Finding the share of Ge replaced by W that gives GeO2 (rutile) a target density

Using PBEsol in VASP, I searched for the share of Ge replaced by W that gives GeO2 (rutile) a density of 6.22 g/cm³, within 0.20 g/cm³. I can give results for 0, 25, 50, 75 and 100 % only, since these are the settings at which runs are possible.

At 25 %, the first result is 7.24 g/cm³. This is above the target, and one run does not show which way to move. A second run at 0 % gives 6.14 g/cm³. This result is within the tolerance, which ends the search after two runs. An interpolation between runs puts exactly 6.22 g/cm³ at about 1.8 %.